**Determination of the strain along a shortest lattice vector under uniaxial stress required for a target density of states near the Fermi level in ReMoSe4 (single layer)**

The aim was to identify the strain along a shortest lattice vector under uniaxial stress at which ReMoSe4 (single layer) has a density of states near the Fermi level of 0.57 states/eV per atom, within 0.01 states/eV per atom. To this end, PBE calculations were carried out with GPAW 26.7.0. The search is limited to the values 0, +0.75, +1.5 and +2.25 %, at which calculations can be performed.

The first calculation, performed at 0 %, yielded 0.47 states/eV per atom. The first run was performed at an end of the range of settings and fell short of the target. The remaining candidates therefore lay on one side only, and the calculation was repeated with +1.5 %, giving 0.53 states/eV per atom. From a straight line through the two most recent points, the target is expected at about +2.50 %. The run at +2.25 %, the nearest available setting, yielded 0.57 states/eV per atom. Agreement within the tolerance was thereby reached after three runs, and the search was ended.